The task is to find the strain along [001] under uniaxial stress at which Zr2CN (P4/mmm) has a transverse strain of 0.58 %, to within 0.05 %. The calculations use PBEsol in VASP 6.6.1. The data set covers the settings -3, -1.5, +1.5 and +3 % and no others.

The first run, at +1.5 %, gives -0.25 %.

Because a crystal that is stretched in one direction usually shrinks across it, a result that is too low tells us which side to search on. The next run uses -1.5 % and gives 0.27 %.

A linear estimate from the last two results puts the target near -3.3 %. We run the closest available setting, -3 %, and obtain 0.55 %.

The value is within the tolerance, which completes the search after three runs.

The table below lists every run described above, in the order in which it was carried out.

```
strain (%)  transverse strain (%)
1.5                         -0.25
-1.5                         0.27
-3                           0.55
```